This study seeks the biaxial strain in the (010) plane that brings the volume per atom of ZrCu (Cm) to 16.72 Å³, within 0.03 Å³, by means of PBEsol calculations with VASP. The available runs are restricted to settings of -2, -1, 0, +1 and +2 %.

The first run, at 0 %, gives 16.89 Å³.

The value obtained so far is too high. Since stretching a crystal usually gives it more volume, the next run used -2 %, which gave 16.54 Å³.

A straight line through the last two runs reaches the target at approximately -1.0 %. The nearest available setting, -1 %, gives 16.72 Å³.

With this result inside the tolerance, the search is complete after three runs in total.